At what pressure does the lattice parameter a of HfW3Mo2N6 (C2/m) reach 14.9756 Å, to within 0.0050 Å? We answer this with calculations using SevenNet-l3i5 in SevenNet. The choice is restricted to 0, 2, 4 and 6 GPa, since these are the only settings at which a run can be made.

Our first calculation is made at 0 GPa. It gives 15.0067 Å.

So far the value is too high. Physics gives a clear hint here: pressure usually shortens the lattice parameters. Following that hint, we move to 4 GPa and obtain 14.9425 Å.

Drawing a straight line through the last two results, we expect the target at roughly 1.9 GPa. We run at 2 GPa, the closest available setting, and obtain 14.9746 Å.

This meets the tolerance, and no further runs are needed.

All of these runs are gathered in the table that follows, listed in the order in which they were done.

```
pressure (GPa)    a (Å)
0               15.0067
4               14.9425
2               14.9746
```